At which biaxial strain in the (0001) plane does the volume per atom of La2TiFeO6 (R-3) come to 12.45 Å³? The tolerance is 0.03 Å³. To answer this, I ran SevenNet-l3i5 calculations in SevenNet 0.13.0. The calculations can only be done at -2, -1, 0, +1 and +2 %.

At 0 %, the first run gives 12.69 Å³. So far the result is too high. Since stretching a crystal usually gives it more volume, the next setting should be −2 %. The run with −2 % gives 12.44 Å³. This value is close enough to 12.45 Å³. No further runs are needed. An interpolation between the runs gives about −1.92 % for exactly 12.45 Å³.